To find, among 17 films that contain germanium, the one with a minimum direct gap of 1.114 eV, within 0.080 eV, I calculated the candidates one by one using PBEsol in the unnamed plane-wave code. From earlier calculations, the mean nearest-neighbour distance of each candidate is already known, as the table below shows.

```
candidate,crystal structure,film,mean nearest-neighbour distance (Å)
CdGeAs2(110),I-42d,16.8 Å,2.4727
TiGeO4(010),Cmmm,9.6 Å,1.8794
Ge3Sn3Te3SeS2(010),Cm,18.6 Å,2.6661
Ge3TeSeS(11-20),P3m1,9.9 Å,2.5097
CdGeAsP(11-20),R3m,8.1 Å,2.4068
GeSn4Te5(110),I4,13.9 Å,2.9363
Ca2Ge3O8(110),C2/m,5.1 Å,1.8449
Ga2GeTe(110),I-42d,16.8 Å,2.5030
Si2GeC(11-20),R3m,3.4 Å,1.9896
ZnCd3Ge4N8(010),–,"14 Å, Zn at the surface",1.9150
MgGeN2(11-20),P3m1,12.8 Å,1.8600
Zr2Ge4SeO11(10-11),–,"12 Å, Se at the surface",1.9054
Hf2CoCuGe2(11-20),R3m,4.1 Å,2.3949
Si3GeC(010),Cm,3.5 Å,1.9640
Cd2Ge2As3P(110),–,"8 Å, P at the surface",2.4170
LaTaSiGeO8(100),I-4m2,3.5 Å,1.7739
Ag2GeTeS2(100),Imm2,4.1 Å,2.3069
```

For films that contain germanium, earlier results show the mean nearest-neighbour distance and minimum direct gap mostly move in opposite directions: where the mean nearest-neighbour distance is larger, the minimum direct gap is mostly smaller. That guided the choice.

My first choice was Ga2GeTe(110), and its minimum direct gap turned out to be 0.619 eV. This was too low, which called for a smaller mean nearest-neighbour distance. I chose Ag2GeTeS2(100) at 2.3069 Å, and the result was 1.146 eV. That matches 1.114 eV, so this crystal is the one the search was after.